At which biaxial strain in the (001) plane does the mean nearest-neighbour distance of NbAs (I4_1md) reach 2.610 Å, within 0.002 Å? We answer this with PBEsol calculations in VASP 6.6.1. The available runs cover -2.4, -1.2, 0, +1.2 and +2.4 %, and no other settings.

The calculation at 0 % comes out at 2.603 Å. The current value is too low. We know that stretching a crystal usually moves its atoms apart. That points to +1.2 % as the next setting, and it gives 2.610 Å. This lies within the tolerance of the target, so no further runs are needed.